To find the pressure that brings the density of B6AsN5 (Cm) to 4.171 g/cm³ (within 0.008 g/cm³), I ran a series of PBEsol calculations in VASP. For this I'm restricted to runs at 0, 4, 8 and 12 GPa.

I started at 0 GPa and got 4.119 g/cm³. At this point the value is too low. Since pressure raises the density, I moved to 4 GPa, which gave 4.175 g/cm³.

This is close enough to 4.171 g/cm³, so no further runs were needed. Between the runs, an interpolation puts exactly 4.171 g/cm³ at about 3.71 GPa.